**Finding the thickness of a hydrogen-capped film with (10-10) faces that gives C (P6_3/mmc) a specified band gap**

For C (P6_3/mmc), the thickness of a hydrogen-capped film with (10-10) faces is sought at which the band gap equals 2.21 eV within a tolerance of 0.02 eV. The calculations are done with PBEsol in VASP 6.6.1. Only the settings 4.3, 6.5, 8.7 and 10.8 Å are available for the runs.

The initial calculation at 6.5 Å yields 2.34 eV.

The result lies above the target, and one run alone does not indicate the direction of change. A second run at 8.7 Å gives 2.21 eV. This is within the tolerance, and the search ends here.